The Fermi velocity of Ta2SiGe (Pmmm) was calculated with VASP at the rSCAN level for several values of the pressure, until a value of 8.221 ×10⁵ m/s was reached within 0.010 ×10⁵ m/s. The structures used here were obtained from a preceding relaxation with PBE. The available settings are restricted to 0, 1.5, 3 and 6 GPa.

The first calculation, performed at 3 GPa, yielded 8.248 ×10⁵ m/s.

The first result is above the target, so a second point at 0 GPa was calculated to find the direction of change. A value of 8.133 ×10⁵ m/s was obtained.

Since the target is bracketed by the runs at 0 GPa and 3 GPa, a run at 1.5 GPa, between the two, was performed, yielding 8.190 ×10⁵ m/s.

No setting was found that meets the tolerance. The results for 1.5 GPa and 3 GPa, two neighbouring settings, lie on either side of 8.221 ×10⁵ m/s. With 8.248 ×10⁵ m/s, 3 GPa comes closest. Interpolating linearly between the two results gives an estimate of about 2.3 GPa.

The following table collects every run described in this section, in the sequence in which it was carried out.

| pressure (GPa) | mean Fermi velocity (×10⁵ m/s) |
|---|---|
| 3 | 8.248 |
| 0 | 8.133 |
| 1.5 | 8.190 |